Among 13 films with (11-20) faces, one with an electron affinity of 2.23 eV (within 0.08 eV) is sought. Candidates are calculated one after the other with PBE in VASP. The following table lists the previously calculated band gap of each candidate.

| candidate | crystal structure | film | band gap (eV) |
|---|---|---|---|
| MgCdTe2(11-20) | R3m | 4.6 Å | 2.4 |
| Ge4SnTe4S(11-20) | R3m | 8.4 Å | 0.8 |
| In5SbAsP3(11-20) | R3m | 6.5 Å | 0.6 |
| Li3P(11-20) | P6_3/mmc | 8.5 Å | 0.9 |
| LiMgH3(11-20) | R3c | 9.9 Å | 3.0 |
| Si3Ge(11-20) | R3m | 3.9 Å, H-capped | 2.1 |
| In2SbP(11-20) | P3m1 | 4.4 Å | 1.6 |
| LiGaSe2(11-20) | R3m | 6.1 Å | 1.4 |
| NaCoO2(11-20) | R-3m | 5.9 Å | 0.0 |
| Al5As2P3(11-20) | R3m | 5.9 Å | 0.4 |
| ScAlMgO4(11-20) | R3m | 6.5 Å | 3.6 |
| AlGaAsN(11-20) | P3m1 | 7.1 Å | 0.9 |
| GaBSb2(11-20) | R3m | 8.1 Å | 0.3 |

Among films with (11-20) faces, electron affinity mostly falls as band gap rises according to earlier results. This trend was used to pick the next candidate. A first calculation for In5SbAsP3(11-20) yields 4.41 eV. This is too high, so a crystal with a larger band gap is taken next: LiMgH3(11-20), with a band gap of 3.0 eV. It gives 2.37 eV. Taking the last two results as a straight line, the target corresponds to a band gap of roughly 3.2 eV. ScAlMgO4(11-20) (3.6 eV) is the nearest remaining candidate, and 2.19 eV is obtained for it. A value of 2.19 eV is found for ScAlMgO4(11-20), which meets the target. Three runs were made.